We ask which of 14 films that contain molybdenum has a density of states near the Fermi level of 0.542 states/eV per atom, within 0.030 states/eV per atom. We compute the density of states near the Fermi level for one candidate at a time with PBE in GPAW.

For each candidate, the mean nearest-neighbour distance is known from previous calculations. These values are shown below.

\begin{tabular}{lrrr}
\hline
candidate & crystal structure & film & mean nearest-neighbour distance (Å) \\
\hline
TiMo(100) & Cmmm & 6.3 Å & 2.59 \\
WMoSi2Ge2(010) & Cmmm & 4.0 Å & 2.56 \\
Mo2AsP(010) & Pmc2\_1 & 12.8 Å & 2.44 \\
Ta7Mo2B6(100) & – & 9 Å, Mo at the surface & 2.16 \\
W3Mo4(001) & C2/m & 15.7 Å & 2.67 \\
W2MoSi3Ge3(010) & Cm & 9.3 Å & 2.57 \\
WMo6(001) & C2/m & 10.4 Å & 2.62 \\
RuMo(11-20) & WC type & 5.5 Å & 2.59 \\
W2Mo(010) & Cmmm & 9.5 Å & 2.67 \\
CoNiMo2(110) & Pmmm & 6.5 Å & 2.57 \\
WMoSi4(100) & Cmmm & 9.1 Å & 2.54 \\
MoSi3C4(11-20) & P3m1 & 7.8 Å & 1.86 \\
TiMoC2(10-10) & R-3m & 3.5 Å & 2.04 \\
TiMoSi2(010) & – & 8 Å, Mo at the surface & 2.64 \\
\hline
\end{tabular}

The choice of candidates follows a trend in earlier results for films that contain molybdenum. There, a larger mean nearest-neighbour distance mostly comes with a higher density of states near the Fermi level. RuMo(11-20) is calculated first. The result is 1.196 states/eV per atom. Since the value is above the target, we try TiMoC2(10-10), with a smaller mean nearest-neighbour distance of 2.04 Å. This gives 0.620 states/eV per atom. The result is too high. We therefore pick a crystal with a smaller mean nearest-neighbour distance: MoSi3C4(11-20), at 1.86 Å. It gives 0.272 states/eV per atom. A total of three runs did not yield the wanted crystal. The search rule, together with these results, points to a mean nearest-neighbour distance between 1.86 Å and 2.04 Å. None of the untried candidates has a mean nearest-neighbour distance within these bounds. The result closest to the target was that of TiMoC2(10-10), at 0.620 states/eV per atom.